## Tuning the band gap of KLiTe (P4/nmm) by pressure

The aim was to find the pressure at which the band gap of KLiTe (P4/nmm) reached 2.60 eV, within 0.03 eV. This was done with rev-vdW-DF2 calculations in VASP. The crystal structures had been relaxed with PBEsol before these calculations were made. Only the settings 0, 1, 2 and 4 GPa were available for the runs.

The first run, at 2 GPa, gave 2.85 eV. The value was too high. Since one run alone did not show which way to go, a second run followed at 0 GPa, giving 2.53 eV.

Because the target was enclosed by the results at 0 GPa and 2 GPa, the next run was made in between, at 1 GPa, giving 2.70 eV. The target of 2.60 eV lay between the results for 0 GPa and 1 GPa, which were neighbouring settings, but neither result was within the tolerance. The closer of the two was 0 GPa, with 2.53 eV. A straight line between the two results reached the target at about 0.4 GPa.